**Which share of Br replaced by Cl gives Rb2SnBr6 (Fm-3m) the right density**

So, for Rb2SnBr6 (Fm-3m): which share of Br replaced by Cl brings its density to 3.96 g/cm³, to within 0.05 g/cm³? We'll work it out with PBEsol, using VASP 6.6.1. We can only run it at 0, 33.3, 66.7, 83.3 and 100 %, so those are the settings to pick from.

First try: 100 %, which gives 3.25 g/cm³. Here the first run already used the outermost setting and landed too low. With only one side left to try, we take 83.3 %, and the result is 3.43 g/cm³. From a straight line through the last two runs, the target should be around 34 %. We run at 33.3 %, the nearest available setting, and get 3.94 g/cm³. This result meets the target within the tolerance, and with three runs made, we're finished.